This entry seeks the biaxial strain in the (0001) plane at which GaAlP2 (P3m1) has a mean nearest-neighbour distance of 2.4210 Å. A deviation of 0.0020 Å is accepted. The runs use GFN1-xTB in tblite 0.8.0. Each run must use one of the settings -2, -1, 0, +1 and +2 %.

Run one is at 0 %. It gives 2.4108 Å.

The value so far is too low. It is known that stretching a crystal usually moves its atoms apart. The next setting is chosen on the side this points to. That setting is +2 %. It gives 2.4219 Å.

This lies within the tolerance, and the search ends.